For a set of 12 films that contain indium, a candidate with an ionisation energy of 5.49 eV, within 0.03 eV, was sought. The calculations were performed with GPAW 26.7.0 and PBEsol+D3, one candidate at a time. The atomic positions and cell parameters had been optimized with PBE before these calculations were performed. Values of the band gap are available from earlier calculations for all candidates and are collected in the following table.

| candidate | crystal structure | film | band gap (eV) |
|---|---|---|---|
| GaInAs2(11-20) | R3m | 10.6 Å | 0.696 |
| In2AsP(11-20) | R3m | 10.7 Å | 0.752 |
| AlGaInAs3(11-20) | P3m1 | 8.3 Å | 1.149 |
| GaInSbAs(11-20) | R3m | 4.4 Å | 1.339 |
| In3AsP2(100) | I-4m2 | 8.5 Å | 1.061 |
| GaIn4As5(100) | Imm2 | 8.6 Å | 0.897 |
| AlIn2AsP2(11-20) | P3m1 | 4.2 Å | 1.902 |
| In3Sb2As(100) | Imm2 | 4.6 Å | 1.211 |
| InCuSe2(110) | I-42d | 8.3 Å | 0.571 |
| CuInS2(110) | I-42d | 3.9 Å | 1.365 |
| InCuO2(11-20) | R-3m | 10.1 Å | 0.197 |
| GaIn2AsP2(010) | Imm2 | 8.3 Å | 0.919 |

Earlier results for films that contain indium show that those with a larger band gap mostly have a higher ionisation energy. This trend was used to guide the choice of candidates.

The search was started with GaInAs2(11-20), giving 4.94 eV. The value being below the target, the next candidate was CuInS2(110), which has a larger band gap (1.365 eV). It gave 5.49 eV. This crystal is therefore the one that was sought, and the search was ended.